Among 10 films with (111) faces, the task is to find one with an electron affinity of 4.1 eV, within 0.1 eV. Candidates were run with PBEsol in Quantum ESPRESSO 7.5, one by one.

The table lists the band gap of the candidates, as obtained in earlier calculations.

```
candidate,crystal structure,film,band gap (eV)
Li2O(111),–,"13 Å, Li at the surface",3.1
Cs2SnCl6(111),Fm-3m,6.0 Å,2.9
Mg2Sn(111),antifluorite,15.6 Å,0.2
Rb2Se(111),antifluorite,4.6 Å,1.7
Ge4Br(111),–,"13 Å, H-capped, Br at the surface",0.2
Na2O(111),–,"13 Å, Na at the surface",1.7
Mg3P2(111),Pn-3m,3.5 Å,1.2
Ge(111),diamond,"9.8 Å, H-capped",0.4
CaBrCl(111),–,"8 Å, Br at the surface",4.9
CaICl(111),–,"8 Å, I at the surface",4.2
```

Earlier results for films with (111) faces show that those with a larger band gap mostly have a smaller electron affinity. This guides the choice of the next candidate.

A first calculation for Ge4Br(111) yields an electron affinity of 5.3 eV. That is too high, so a crystal with a larger band gap comes next: Rb2Se(111), with a band gap of 1.7 eV. It gives 1.3 eV. A linear estimate from the last two results points to a band gap near 0.7 eV. The closest remaining candidate is Ge(111), at 0.4 eV, which yields 4.0 eV. The search is finished: this is the crystal that was sought, found after three runs.